The question addressed here is which biaxial strain in the (100) plane gives V2O5 (Pmmn) a band gap of 4.125 eV, to within 0.006 eV. Runs are carried out with PBE0 in VASP 6.6.1. Structural relaxation was carried out separately, with PBEsol, before the present calculations were run. The set of permitted settings is limited to -0.5, 0, +0.5 and +1 %, and any run must use one of these.

The search begins at 0 %, where the value is 4.106 eV.

The value is too low. With only one point there is no indication of direction, so a second run follows at +0.5 %, giving 4.135 eV. The search ends without a match. Settings 0 % and +0.5 % are neighbours, and their results bracket the target of 4.125 eV, yet both fall outside the tolerance. Of the two, +0.5 % comes closest, with 4.135 eV, and linear interpolation puts the target at roughly +0.33 %.